The aim is to find the pressure that brings the band gap of Sr3Hf2SnO9 (P4/mmm) to 4.641 eV, with a tolerance of 0.030 eV. Runs were done with LAK in VASP 6.6.1. The structures used were not relaxed with the present method but had been relaxed earlier with r2SCAN. Calculations can be carried out at 0, 2.5, 5 and 7.5 GPa only.

The initial run was done at 0 GPa and yields 4.101 eV. The first run was made at an extreme of the available settings, and its result was too low. Only settings on one side therefore remain, so 2.5 GPa was tried next. This gave 4.291 eV. A linear estimate from the last two runs puts the target at about 7.1 GPa. The closest setting available, 7.5 GPa, was used and gives 4.646 eV. The result is close enough to the target of 4.641 eV, and three runs were needed in total.